# Searching among crystals that contain nitrogen for a given volume per atom

Worked exercise: from a list of 10 crystals that contain nitrogen, identify one with a volume per atom of 14.9 Å³, give or take 0.3 Å³. The calculations use PBE in VASP 6.6.1 and are done one by one.

The table lists the candidates together with their mean atomic masses, which are already known.

| candidate | structure | mean atomic mass (u) |
|---|---|---|
| ZnGeN3 | I4/mcm | 36 |
| Si2N | Cmmm | 23 |
| Ca2Sn2N | R-3m | 66 |
| ZnSnN2 | P-4m2 | 53 |
| Al3InN4 | I-42m | 31 |
| Al5GaN6 | P-3m1 | 24 |
| Ta2N | Cmmm | 125 |
| Sc2NF3 | P-6m2 | 27 |
| LiGeN | Pmmm | 31 |
| Al3Si2N3 | R3m | 22 |

Among crystals that contain nitrogen, a higher mean atomic mass has mostly gone with a larger volume per atom in earlier results, and this guides which candidate to try.

For the first candidate, Si2N, we obtain a volume per atom of 11.4 Å³.

The target has not been reached, and so the next choice is ZnSnN2, with a higher mean atomic mass (53 u). This gives 13.9 Å³.

From a linear estimate, a mean atomic mass of about 65 u should hit the target. Of the remaining crystals, Ca2Sn2N is closest at 66 u, and its result is 23.6 Å³.

Taking the results so far together with the rule that has guided the search, the crystal we are looking for should have a mean atomic mass between 53 u and 66 u. None of the candidates not yet tried falls within that range, so the search ends here. The closest result was that of ZnSnN2, at 13.9 Å³.